**Protocol: setting the volume per atom of KMgNiIO6 (P312) through the biaxial strain in the (0001) plane**

At which biaxial strain in the (0001) plane does the volume per atom of KMgNiIO6 (P312) reach 15.309 Å³, within 0.040 Å³? This is answered by calculations with CHGNet 0.3.0+D3(BJ) in the chgnet package. We can perform runs at 0, +1.2, +2.4 and +3.6 %, but at no other settings.

Run 1 is made at +3.6 %. It gives 15.868 Å³. Because stretching a crystal usually gives it more volume, a result that is too high tells us which side to search next. The protocol takes +1.2 % and obtains 15.285 Å³. This value satisfies the tolerance, so the protocol stops at this point. If the runs are interpolated, the setting for exactly 15.309 Å³ comes out at roughly +1.30 %.